For WTeSe (P6_3mc), the biaxial strain in the (0001) plane giving a band gap of 0.73 eV within 0.01 eV is located with LDA calculations in SIESTA. Calculations can be carried out only at -2.25, -1.5, -0.75 and 0 %.

At 0 %, a value of 0.65 eV is obtained. The opening run at the outermost setting gave too low a value. The search was accordingly continued on the only side left, with -0.75 %, for which 0.68 eV was obtained.

A linear estimate from the last two runs puts the target near -2.00 %. At -2.25 %, the closest setting available, 0.74 eV is obtained. Since the target is reached within the tolerance, the search is complete.